Which of the crystals that contain caesium has the wanted heat capacity at 300 K

Goal: among 13 crystals that contain caesium, find one whose heat capacity at 300 K is 24.48 J/(K·mol of atoms) within 0.10 J/(K·mol of atoms). Method: PET-OMAD-S calculations in UPET, one candidate after another. Each candidate's mean nearest-neighbour distance is known from earlier calculations. The values are:

| candidate | structure | mean nearest-neighbour distance (Å) |
|---|---|---|
| Cs3RbF4 | Pm-3m | 2.939 |
| CsAu3Se2 | P-3m1 | 2.653 |
| Cs2NaYF6 | Fm-3m | 2.386 |
| CsRbF2 | P4/mmm | 2.894 |
| CsInSe2 | I4/mcm | 2.856 |
| CsBr | CsCl type | 3.670 |
| CsRb2I3 | P-3m1 | 3.787 |
| CsF | rock salt | 2.973 |
| Cs3RbPd2C4 | Cm | 2.195 |
| CsLaS2 | R-3m | 3.049 |
| CsK3F4 | Pm-3m | 2.767 |
| Cs2HgO2 | I4/mmm | 2.311 |
| CsRb3Br4 | Pm-3m | 3.474 |

For crystals that contain caesium, earlier results give a useful rule: when the mean nearest-neighbour distance is larger, the heat capacity at 300 K is mostly higher too. The choice below follows this rule. We start with Cs3RbPd2C4, which gives 21.59 J/(K·mol of atoms). The result is below the target. The next choice is a crystal with a larger mean nearest-neighbour distance: CsLaS2, at 3.049 Å. It gives 24.50 J/(K·mol of atoms). The value is within the tolerance. This crystal is therefore the one sought, and the search ends after two runs.